**Finding the biaxial strain in the (001) plane that sets the mean nearest-neighbour distance of NiCuPtMo9 (P4mm)**

This search finds the biaxial strain in the (001) plane for which the mean nearest-neighbour distance of NiCuPtMo9 (P4mm) equals 2.7177 Å within 0.0008 Å. Calculations: MACE-MPA-0, MACE. We can only run the calculations at 0, +0.8, +1.6 and +2.4 %.

We start at +1.6 %. The result is 2.7109 Å. That is too low. We need a second point to see the trend and choose +0.8 %. The result is 2.7174 Å. This lies within the tolerance of the target. The search took two runs.